Among 11 crystals that contain manganese, we looked for a shear modulus of 57.56 GPa, within 2.00 GPa. The shear modulus was computed with PET-OMat-S in UPET 0.3.1 for one candidate at a time. We list below the volume per atom of each candidate. The values come from earlier calculations.

```
candidate   structure  volume per atom (Å³)
Mn4Co2SiGe      P-4m2                11.480
MnFeNiPd         Ama2                13.110
MnZnSn2O6          R3                12.265
Ba2MnO3          C2/c                18.952
TaMnO4           C2/m                13.298
Sr2Mn2SiGe       Pmm2                25.380
MnCrCoRh       P4/nmm                12.866
MnFe4Co2Pt     P4/mmm                12.166
Ta2MnFe        P4/mmm                14.335
MnAlIn           Fmmm                18.421
Mn2NiAu        P4/mmm                14.255
```

For crystals that contain manganese, earlier results show that the shear modulus is mostly lower where the volume per atom is larger. The search made use of this. The first candidate is Sr2Mn2SiGe. Its shear modulus is 18.12 GPa. The value is too low. The next candidate, Ba2MnO3, has a smaller volume per atom of 18.952 Å³ and gives 30.35 GPa. To raise the result, we chose Mn2NiAu, whose volume per atom is smaller (14.255 Å³). This gives 47.50 GPa. A linear estimate places the target near a volume per atom of 11.500 Å³. The closest remaining candidate is Mn4Co2SiGe, with 11.480 Å³, which gives 101.42 GPa. The linear estimate for the volume per atom is 13.737 Å³. Among those left, TaMnO4 is closest, at 13.298 Å³. Its value is 57.46 GPa. This crystal meets the target of 57.56 GPa, and the search ends.